Aim: find the strain along [010] under uniaxial stress at which TiCdH3F3 (Pmmm) has a transverse strain of -0.12 %, within 0.01 %, using PBEsol in GPAW. Calculations can be done at -2.4, -1.2, +1.2 and +2.4 % and at no other settings.

The search starts at -2.4 %, which gives 0.13 %. The value so far is too high. Since a crystal that is stretched in one direction usually shrinks across it, the next run uses -1.2 %, which gives 0.06 %. Drawing a straight line through the last two results puts the target near +1.9 %. The closest available setting is +2.4 %, which gives -0.12 %. The target, -0.12 %, is reached within tolerance, so the search ends here after three runs.